This entry determines, by PET-OMAD-S calculations in UPET, the share of Si replaced by Ge at which Zr2TiPdSi4 (Pm) attains a lattice parameter a of 5.3169 Å within 0.0010 Å. Calculations can be done at 0, 6.25, 12.5 and 25 % and at no other settings.

A first calculation at 0 % yields 5.3051 Å. The first run used a setting at one end of the available range, and its result was too low. Only the settings on one side of it are left, so I run 12.5 % next. It gives 5.3163 Å. This result lies close enough to 5.3169 Å, and the search ends after two runs.